Which pressure gives SiGeO4 (C2) the wanted lattice parameter b

I looked for the pressure that brings the lattice parameter b of SiGeO4 (C2) to 8.6997 Å, within 0.0100 Å, using MACE-MPA-0 in MACE 0.3.16 and trying one setting after another. I should add that I can only run the calculations at 0, 3, 6 and 9 GPa and at nothing in between.

My starting point was 0 GPa, and the result there was 8.9644 Å. The value so far was too high, and since pressure usually shortens the lattice parameters, the next setting had to lie on the side that corrects this. I chose 6 GPa, which gave 8.7289 Å.

The change was in the right direction, only too small, so I moved further to 9 GPa. That gave 8.6723 Å. No setting reached the target in the end. 6 GPa and 9 GPa are neighbours among the available settings, and 8.6997 Å lies between their results, yet neither result falls within the tolerance. The closer of the two is 9 GPa, with 8.6723 Å, and a straight line between them reaches the target at about 7.5 GPa.